# C (diamond): setting the band gap by volume per atom

This brief seeks the volume per atom that brings the band gap of C (diamond) to 4.48 eV within 0.01 eV, using r2SCAN+D4 in VASP. Runs can be performed only at 5.332, 5.445, 5.558, 5.672, 5.785, 5.899 and 6.012 Å³.

First run: 4.38 eV at 5.558 Å³. Too low, but a single run cannot show which way to go. A second run at 5.672 Å³ gives 4.37 eV. The last step went the wrong way, so the next run is at 5.445 Å³, on the other side. It gives 4.43 eV. The straight line through the two most recent runs meets the target at about 5.26 Å³. At 5.332 Å³, the nearest setting, the result is 4.48 eV. This meets the target: 4.48 eV at 5.332 Å³, after four runs.